## Finding the uniaxial strain along z that gives K2Te (antifluorite) a chosen pressure

The aim is to set the uniaxial strain along z so that K2Te (antifluorite) reaches a pressure of 0.07 GPa, to within 0.03 GPa. Calculations with PBEsol in the unnamed plane-wave code are used for this. The available settings are -3, -2.5, -1.5, -1, -0.5, +0.5, +1, +2.5 and +3 %. No others can be run.

At +0.5 %, the starting point, the value is -0.06 GPa. The result so far is too low. Physics gives a guide here: stretching a crystal lowers the pressure in it. Following it, we choose -2.5 % and obtain 0.38 GPa. Fit a straight line to the last two points. It meets the target at about -0.39 %. So the next run is at -0.5 %, the nearest setting, and gives 0.08 GPa. The result falls within the tolerance. No further runs are needed.